The question here is at which pressure the volume per atom of Ba3B2As4 (P2_12_12_1) reaches 24.030 Å³, to within 0.300 Å³. We answer it with PBEsol calculations in the unnamed plane-wave code. Only the settings 0, 2, 4, 6 and 8 GPa are available for runs.

Starting at 0 GPa, the result is 30.177 Å³. As pressure lowers the volume per atom, and the result so far is too high, 2 GPa is tried next. It yields 28.301 Å³. From a straight line through the last two runs, the target should lie near 6.6 GPa. A run at 6 GPa, the nearest setting on offer, gives 25.367 Å³. A straight line through the last two runs reaches the target at about 7.8 GPa. The nearest available setting is 8 GPa, which gives 23.991 Å³. The result lies within the tolerance, which ends the search after four runs.